## Finding a target electron affinity within films with (110) faces

Among 11 films with (110) faces, we look for an electron affinity of 4.30 eV, allowing a tolerance of 0.10 eV. The electron affinity is computed with HSE06@PBE in GPAW, one candidate at a time. Relaxation of the crystal structures had been carried out earlier, with PBE.

Values of the band gap are already available for all candidates from earlier calculations and are summarized in the following table.

```
candidate       crystal structure                    film  band gap (eV)
GaInN2(110)                 I-42d                   3.4 Å            2.3
Cd2TeS(110)                     –   9 Å, S at the surface            1.6
LiPN2(110)                  I-42d                   4.8 Å            4.3
Mg2ZnCdO4(110)               P4mm                   8.9 Å            2.5
HfO2(110)                I4_1/amd                   5.7 Å            5.4
SrCa2F6(110)                 Immm                   9.8 Å            8.5
Si5S8O2(110)                    –  10 Å, O at the surface            4.4
TaAlO4(110)                I4_1md                   4.6 Å            5.7
ZnSiP2(110)                 I-42d                   5.7 Å            0.9
In2SbP(110)                     –  8 Å, Sb at the surface            1.2
Hg3TeSe2(110)                   –  7 Å, Se at the surface            1.0
```

Earlier results for films with (110) faces show that those with a larger band gap mostly have a smaller electron affinity. This tendency guides the choice among the candidates.

The search begins with ZnSiP2(110). Its electron affinity is 5.02 eV. Because this is too high, the search moves to Mg2ZnCdO4(110), a crystal with a larger band gap of 2.5 eV. Its result is 3.64 eV. A straight line through the last two results puts the target at a band gap of about 1.7 eV. Of the crystals left, Cd2TeS(110) comes nearest, with 1.6 eV, and gives 4.41 eV. This is too high, so a crystal with a larger band gap comes next: GaInN2(110), whose band gap is 2.3 eV. It gives 4.00 eV. For the wanted crystal, the guiding rule and the computed results point to a band gap in the range from 1.6 eV to 2.3 eV. None of the candidates not yet tried lies within that range, and so the search stops after the four runs. The nearest value we obtained was 4.41 eV, for Cd2TeS(110).